Let's search 12 crystals that contain indium for one whose effective electron mass comes to 0.25 mₑ, within 0.02 mₑ, calculating one candidate at a time with revTPSS in VASP. Before any of these calculations, the crystal structures had been relaxed with r2SCAN, which is another method.

Here is the band gap for every candidate, taken from earlier calculations:

| candidate | band gap (eV) |
|---|---|
| Zn2AlIn3O8 (R-3m) | 1.691 |
| Ti2InAgO6 (I-42m) | 1.020 |
| In4Br3Cl (Cm) | 1.071 |
| In3AsP2 (Imm2) | 0.364 |
| YSc2In2N5 (R-3m) | 0.706 |
| AlIn2SbP2 (I-4m2) | 0.513 |
| Sc2AlIn2N5 (R-3m) | 1.432 |
| ScInCu2O4 (P2/m) | 1.353 |
| Ga4In4AsP7 (Pm) | 0.982 |
| LaIn4Bi3O12 (Pm) | 2.857 |
| AlIn3O6 (R3) | 1.804 |
| InBr3 (R-3c) | 1.340 |

We can lean on earlier results here. For crystals that contain indium, a larger band gap mostly comes with a larger effective electron mass.

We start with In3AsP2, whose effective electron mass comes out as 0.03 mₑ.

This undershoots. The search turns to Ga4In4AsP7, whose band gap is larger at 0.982 eV. The result is 0.07 mₑ.

The result lies below the target. The next candidate therefore has a larger band gap, namely Sc2AlIn2N5 at 1.432 eV, and gives 0.45 mₑ.

Taking a straight line through the last two results, the target lands at a band gap near 1.195 eV, so we try In4Br3Cl, at 1.071 eV, and get 0.24 mₑ.

This is the crystal that meets 0.25 mₑ, and we stop.